At which biaxial strain in the (001) plane does Mg3Zn2Cd3O8 (Pmm2) reach a density of 6.355 g/cm³, within 0.020 g/cm³? We determine this by r2SCAN calculations with VASP. No settings other than -3, -1.5, 0, +1.5 and +3 % can be used for a run.

We begin with +1.5 %, which yields 6.237 g/cm³.
Known from physics: stretching a crystal usually lowers its density. With the current value too low, the search moves to -1.5 % and obtains 6.465 g/cm³.
A straight line through the two latest points gives about -0.1 %. We run the nearest available setting, 0 %, and get 6.352 g/cm³.
This lies within the tolerance around the target of 6.355 g/cm³, so the search ends after three runs.